# Finding a crystal with a specified Debye temperature among crystals of space group Amm2

Among 14 crystals of space group Amm2, one with a Debye temperature of 265.5 K (within 10.0 K) is sought. Candidates are calculated one after the other with LDA in CP2K.

For each candidate, the mean atomic mass is already available:

```
candidate     mean atomic mass (u)
Ca2CdSb                         79
In2IBr                         109
AlGaIn2Sb3As                    96
Al4SbAs3                        57
Ca2AlSb                         57
GaIn3BiAs3                     106
Si5GeSn2                        56
Al4AsP3                         34
Al4As3P                         45
Ca2InSb                         79
Al2In2As3P                      67
Si5Ge3                          45
Cd4Te3Se                       114
GaIn3SbAs3                      95
```

Since earlier results for crystals of space group Amm2 show that a lower Debye temperature is mostly found together with a higher mean atomic mass, the candidates were chosen accordingly.

A first calculation for In2IBr yields 146.4 K.

This is too low, so a crystal with a lower mean atomic mass is taken next: Ca2CdSb, with a mean atomic mass of 79 u. It gives 265.4 K.

This crystal meets the tolerance and is the one that was looked for.